We want to find the biaxial strain in the (10-10) plane at which BiFeO3 (R3c) has a mean nearest-neighbour distance of 2.0448 Å, give or take 0.0007 Å. To get there, we run PET-OMat-S in UPET. We can only run it at -3, -2, -1 and 0 %, so those are the settings to pick from.

First try: 0 %, which gives 2.0599 Å. So far the result is too high. The physics helps here: stretching a crystal usually moves its atoms apart. Following that, we pick -1 %, which comes out at 2.0553 Å.

From a straight line through the last two runs, the target should be around -3.3 %. We run at -3 %, the nearest available setting, and get 2.0451 Å. So we're within the tolerance, and that ends the search.